I ask which of 8 films that contain lead has an electron affinity of 3.43 eV, within 0.04 eV, and calculate the electron affinity for one candidate at a time with PW91 in VASP. The structures used here had been relaxed beforehand with PBE, not with the method of the calculations themselves. The following table collects the band gaps of the candidates, taken from earlier calculations.

| candidate | crystal structure | film | band gap (eV) |
|---|---|---|---|
| Pb4SeS3(10-10) | R-3m | 6.2 Å | 0.297 |
| CsPbBr3(010) | Pnma | 9.3 Å | 3.278 |
| SnPb2SeS2(11-20) | P3m1 | 8.5 Å | 1.098 |
| Pb3TeSe2(010) | C2/m | 20.2 Å | 0.391 |
| Pb3SeS2(100) | C2/m | 12.9 Å | 1.006 |
| PbS(10-10) | P6_3mc | 3.6 Å | 0.830 |
| SnPb2Se2S(11-20) | P3m1 | 8.6 Å | 1.003 |
| Pb5Te2Se3(100) | C2/m | 19.4 Å | 0.547 |

Earlier results for films that contain lead show that those with a larger band gap mostly have a smaller electron affinity, and I use this to guide the choice.

1. The first candidate is CsPbBr3(010), and its electron affinity comes out as 2.77 eV.
2. To bring the value up I take SnPb2SeS2(11-20), whose band gap of 1.098 eV is smaller. It yields 3.37 eV.
3. A linear estimate from the last two results places the target near a band gap of 0.880 eV. The closest remaining candidate is PbS(10-10) (0.830 eV). It gives 3.45 eV.

So this is the crystal the search was meant to find.